Target: a lattice parameter a of 6.41 Å for Mg2Ge (antifluorite), within 0.01 Å. The setting varied is share of Mg replaced by Cd, and each run uses PET-OMat-S in UPET 0.3.1. Calculations are restricted to 0, 25, 50, 75 and 100 %, with no values in between.

The first run, at 75 %, gives 6.57 Å. As the value is too high and the direction is not yet known, the next run is at 100 %. It yields 6.62 Å. The last step increased the distance from the target. A run at 50 %, on the other side, gives 6.49 Å. The straight line through the two most recent runs meets the target at about 19 %. At 25 %, the nearest setting, the result is 6.47 Å. The last step went the right way but not far enough, so the next run is at 0 %. It gives 6.41 Å. That meets the target of 6.41 Å within the tolerance, and the search stops after five runs.